Among 12 crystals of two elements, one is sought with a longitudinal speed of sound of 4.4 km/s, within 0.2 km/s. Since each longitudinal speed of sound must be calculated with PBEsol in ABINIT 10.8.3, the candidates are taken one by one. The volume per atom of each candidate is known from earlier calculations and is listed in the following table.

```json
[
  {"candidate": "MgSe (rock salt)", "volume per atom (Å³)": 20.246},
  {"candidate": "Li2S (antifluorite)", "volume per atom (Å³)": 15.121},
  {"candidate": "MgS (rock salt)", "volume per atom (Å³)": 17.421},
  {"candidate": "LiIn (CsCl type)", "volume per atom (Å³)": 18.837},
  {"candidate": "SiSn (zinc blende)", "volume per atom (Å³)": 26.963},
  {"candidate": "Hf4O (Pm-3m)", "volume per atom (Å³)": 17.607},
  {"candidate": "AlAs (zinc blende)", "volume per atom (Å³)": 22.885},
  {"candidate": "ZnIn2 (fluorite)", "volume per atom (Å³)": 22.950},
  {"candidate": "LiZn (Fd-3m)", "volume per atom (Å³)": 13.882},
  {"candidate": "AlCo (CsCl type)", "volume per atom (Å³)": 11.304},
  {"candidate": "AlRu (CsCl type)", "volume per atom (Å³)": 13.226},
  {"candidate": "CaIn (CsCl type)", "volume per atom (Å³)": 27.339}
]
```

The choice is guided by earlier results for crystals of two elements, which show that those with a larger volume per atom mostly have a lower longitudinal speed of sound.

The search opens with ZnIn2. Its longitudinal speed of sound is 3.1 km/s. The result falls short of the target. The next candidate therefore has a smaller volume per atom: Hf4O (17.607 Å³), which gives 4.4 km/s. The result falls within the tolerance, and the search among the crystals stops here after two runs.